At which biaxial strain in the (0001) plane does the density of Ga2B3AsN4 (R3m) reach 5.200 g/cm³, to within 0.020 g/cm³? Calculations with PBE+D3(BJ) in VASP 6.6.1 are used to find out. Calculations can be run only at the following settings: -1.2, 0, +1.2 and +2.4 %.

A first calculation at 0 % yields 5.314 g/cm³.
So far the result is too high. Given that stretching a crystal usually lowers its density, the setting on the side indicated is +1.2 %, and it yields 5.193 g/cm³.
This is within the tolerance of the target, and the search is complete.